# Which of the films that contain platinum meets a target net spin moment per atom

Target: a net spin moment per atom of 0.309 μB, within 0.040 μB. Candidates: 10 films that contain platinum. Method: LDA in SIESTA, one calculation per candidate. Here is the mean nearest-neighbour distance for each candidate, taken from earlier calculations.

\begin{tabular}{lrrr}
\hline
candidate & crystal structure & film & mean nearest-neighbour distance (Å) \\
\hline
Ni3PdPt(100) & – & 8 Å, Pd at the surface & 2.442 \\
Ni3AuPt(100) & – & 8 Å, Au at the surface & 2.462 \\
MnPtSb(110) & half-Heusler & 11.0 Å & 2.589 \\
CrPtBiSb(10-10) & – & 7 Å, Bi at the surface & 2.704 \\
Ni3Pt2(100) & – & 8 Å, Pt at the surface & 2.476 \\
CrPtSbAs(10-10) & – & 7 Å, As at the surface & 2.609 \\
Ni3Cu2Pt(11-20) & – & 7 Å, Pt at the surface & 2.410 \\
Fe2PdPt(110) & Pmmm & 6.5 Å & 2.567 \\
CrPtSbP(10-10) & – & 7 Å, P at the surface & 2.542 \\
CrPtSb2(10-10) & – & 7 Å, Sb at the surface & 2.688 \\
\hline
\end{tabular}

Previous results for films that contain platinum point to a simple pattern. Where the mean nearest-neighbour distance is larger, the net spin moment per atom is mostly larger as well, and the search follows that.

For the first candidate, CrPtBiSb(10-10), the calculated net spin moment per atom is 0.789 μB. That is too high, so a crystal with a smaller mean nearest-neighbour distance is next: MnPtSb(110), whose mean nearest-neighbour distance is 2.589 Å. It gives 1.336 μB. The result for MnPtSb(110) moved away from the target, against the rule of thumb, so mean nearest-neighbour distance is not all that counts. The search goes on. A smaller mean nearest-neighbour distance is called for, as the last value was too high. For Ni3Cu2Pt(11-20), with a mean nearest-neighbour distance of 2.410 Å, the calculation gives 0.309 μB. This crystal fits the target, and the search ends here.